Calculations with vdW-DF-cx in SIESTA 5.4.2 determine the shear strain between [001] and [110] at which InP (zinc blende) has a minimum direct gap of 0.47 eV, to within 0.01 eV. Runs are available only at 0, +1.8, +3.6 and +5.4 %.

The search begins at 0 %, with a result of 0.53 eV. Run one sat at the edge of the available settings and came out too high. With one side left to search, +1.8 % is next. Result: 0.47 eV. This is within tolerance. The search ends.